**Control of volume per atom in SiGe (Imm2) by share of Ge replaced by C**

We determine, with PBEsol calculations in Quantum ESPRESSO, the share of Ge replaced by C that brings the volume per atom of SiGe (Imm2) to 10.39 Å³ within 0.50 Å³. Calculations are available only at 0, 16.7, 66.7, 83.3 and 100 %.

The first run, at 0 %, gives 21.26 Å³. With the extreme setting already giving too high a value, only settings in one direction are left to test. Next is 16.7 %, with a result of 18.92 Å³. A straight line through the two latest runs meets the target at roughly 78 %. The next run is therefore at 83.3 %, the nearest available setting, giving 11.94 Å³. Drawing a straight line through the last two results gives about 98 % for the target. We use 100 %, the nearest available setting, and obtain 10.56 Å³. This run is within the tolerance, and the search concludes after four runs.